We are looking for a crystal among 11 crystals of space group C2/c with a band gap of 3.9 eV, give or take 0.2 eV. Each candidate is calculated in turn with SCAN in VASP 6.6.1. We relaxed the structures with PBEsol first and then ran the calculations on them. Here are the candidates with their known mean atomic mass:

| candidate | mean atomic mass (u) |
|---|---|
| Y2ZrO5 | 43.6 |
| LiAgPtH2 | 62.4 |
| CdSn2TeSe2 | 105.9 |
| NaAlSi2O6 | 20.2 |
| SbS2 | 62.0 |
| SbSe2 | 93.2 |
| NaLiV2O6 | 22.8 |
| SbO2 | 51.3 |
| YTaO4 | 55.6 |
| HfTi2N3 | 52.7 |
| YScSi2O7 | 27.5 |

In earlier results for crystals of space group C2/c, the crystals with a smaller band gap were mostly the ones with a higher mean atomic mass, so we use the mean atomic mass to guide the search.

We start with Y2ZrO5, which gives 4.8 eV.

That is too high. The next candidate, HfTi2N3, has a higher mean atomic mass (52.7 u) and gives 0.0 eV.

Drawing a straight line through the last two points, the target should be near a mean atomic mass of 45.3 u. We take SbO2 (51.3 u), the nearest one left, and get 2.6 eV.

After three runs, the search ends without a hit. The results and the search rule point to a mean atomic mass between 43.6 u and 51.3 u for the crystal we are after, and no candidate left on the list sits there. Closest result: Y2ZrO5, with 4.8 eV.